## Finding a crystal with a target effective electron mass among crystals of three elements

Here we search among 14 crystals of three elements for a crystal with an effective electron mass of 0.308 mₑ, give or take 0.040 mₑ. Each candidate is calculated separately with mBJ in VASP 6.6.1. The structures used here were not relaxed with the same method but had been relaxed beforehand with LDA. The table below lists the minimum direct gap of all candidates, taken from calculations done earlier.

| candidate | structure | minimum direct gap (eV) |
|---|---|---|
| Pb4Se3S | Imm2 | 1.7 |
| LiAlSe2 | R-3m | 2.8 |
| Zr5SiN8 | I-4 | 2.1 |
| GeSn2N4 | P2_1/m | 1.9 |
| Mg3Cd5O8 | Pm | 1.9 |
| BaTiO3 | cubic perovskite | 2.9 |
| SiSnC3 | R3m | 0.5 |
| TiSiO4 | Cmmm | 2.2 |
| ScInO3 | P3m1 | 4.1 |
| Zn3Te2Se | P3m1 | 2.0 |
| AlAgO2 | R-3m | 3.5 |
| Sc3In2N5 | Immm | 2.0 |
| Al5GaN6 | P31m | 5.1 |
| SnSiO3 | Amm2 | 3.6 |

To choose among the candidates, we rely on earlier results for crystals of three elements. In those, a larger minimum direct gap has mostly been accompanied by a larger effective electron mass. To get started, we calculate ScInO3 and obtain 0.523 mₑ. Since the result is too high, the next candidate should have a smaller minimum direct gap. AlAgO2, at 3.5 eV, gives 0.435 mₑ. A linear estimate from the last two results gives a minimum direct gap of about 2.6 eV. The closest remaining candidate is LiAlSe2, at 2.8 eV. The result is 0.442 mₑ. The result for LiAlSe2 has moved away from the target, against our rule of thumb, which shows that the minimum direct gap is not all that matters. We continue the search from here. To bring the value down toward the target, we pick a crystal with a smaller minimum direct gap, namely TiSiO4 with 2.2 eV. It yields 1.119 mₑ. With TiSiO4, the value went the wrong way, so the minimum direct gap cannot be the only thing that counts. The search goes on. Since the result is too high, the next candidate should have a smaller minimum direct gap. Pb4Se3S, at 1.7 eV, gives 0.285 mₑ. That is close enough to 0.308 mₑ, which makes this crystal the one we wanted. We needed five runs to find it.